A volume per atom of 14.821 Å³, to within 0.500 Å³, is the aim of a search among 13 crystals that contain niobium. Candidates are calculated one at a time with MACE-MPA-0 in MACE. Each candidate is listed below with its mean atomic mass, known in advance.

```
candidate              mean atomic mass (u)
Na2TaNbO6 (Pm)                        41.58
Ta3NbC4 (C2/c)                        85.47
TaNbSe5 (Imma)                        95.53
ZrNb2GeO8 (I-42m)                     39.80
NbAlTe2 (P-3m1)                       93.77
Ti2NbCN2 (P-3m1)                      38.11
Na2NbBiO6 (R-3)                       44.39
NbMoC (P4/nmm)                        66.96
NbFeSb (half-Heusler)                 90.17
Nb2S5 (Pmm2)                          49.44
NbN (zinc blende)                     53.46
BaNb2O6 (P4/mmm)                      46.57
Ta2Nb3P5 (Immm)                       79.55
```

The choice is guided by earlier results for crystals that contain niobium, in which those with a higher mean atomic mass mostly have a larger volume per atom.

As the first candidate, Nb2S5 is calculated, and its volume per atom comes out as 22.939 Å³.

The value lies above the target. The next candidate, Ti2NbCN2, has a lower mean atomic mass (38.11 u) and yields 10.144 Å³.

The last two results, joined by a straight line, suggest a mean atomic mass of about 42.25 u. Among those left, Na2TaNbO6 (41.58 u) is closest, and it gives 12.901 Å³.

With a straight line through the last two results, the target is placed at a mean atomic mass of about 44.00 u. Of the candidates left, Na2NbBiO6 is nearest, at 44.39 u, and the result is 13.092 Å³.

The result falls short of the target, and a candidate with a higher mean atomic mass is therefore chosen, namely BaNb2O6 (46.57 u). It yields 14.817 Å³.

With this result, the search is concluded. This crystal meets the target.